My target is a shortest interatomic distance of 2.065 Å for BAs (zinc blende), with a tolerance of 0.001 Å. I vary the uniaxial strain along z and calculate each setting with PBE in the unnamed code. My runs are restricted to -3, -2.5, -1.5, -1, 0, +0.5, +1, +2, +2.5 and +3 %.

I started at 0 %, which gives 2.082 Å. The value so far was too high. Since stretching a crystal usually moves its atoms apart, I moved to -2.5 %, on the side this points to, and obtained 2.065 Å. Since this is within the tolerance, no further runs were needed.